Solution: choosing the share of Pt replaced by Au that gives TiPt8 (I4/mmm) its wanted distance to the site's neighbours

Sought is the share of Pt replaced by Au that brings the distance to the site's neighbours of TiPt8 (I4/mmm) to 2.8057 Å, to within 0.0040 Å, as calculated with PET-MAD-S 1.6 in UPET. The setting must be one of 0, 4.17, 6.25 and 12.5 %, as no other runs are possible.

To begin, 12.5 % is tried, giving 2.8302 Å. Result of the first run: too high, at an extreme setting. That leaves the settings on one side only. Next: 6.25 %, which gives 2.8229 Å. Further in the same direction, at 4.17 %, the result is 2.8158 Å. From the last two runs, a linear estimate gives about 1.2 %. Of the settings available, 0 % is nearest: 2.7975 Å. Final answer: none of the settings works. The results for 0 % and 4.17 %, two neighbouring settings, bracket the target of 2.8057 Å, but both lie outside the tolerance. The best is 0 %, with 2.7975 Å. Linear interpolation reaches the target at roughly 1.9 %.